For GaCuW2O8 (P2), the biaxial strain in the (001) plane is sought at which its in-plane stress comes to -9.583 GPa, within 0.800 GPa, by means of PBEsol calculations performed with the unnamed code. Calculations are available only at -3, -1.5, +1.5 and +3 %, so the answer can be given only in terms of these settings.

Starting at -1.5 %, the first run returns -4.334 GPa. The value obtained so far is too high, and since more stretching needs more tensile stress, the next run was placed at -3 %, which gave -9.332 GPa. This meets the target: at -3 % the value is -9.332 GPa, reached after two runs in total.